# Ga4SbAsP2 (R3m): thickness of a film with (11-20) faces required for a given ionisation energy

Task: find the thickness of a film with (11-20) faces at which Ga4SbAsP2 (R3m) has an ionisation energy of 5.292 eV (tolerance 0.020 eV). Method: PBEsol, in VASP. Restriction: the setting is limited to 4, 6, 8 and 10 Å.

First run, at 6 Å: 5.078 eV. The result falls short of the target. To find the direction, a second run is made at 4 Å, giving 5.278 eV. That meets the target of 5.292 eV within the tolerance, so no further run is needed.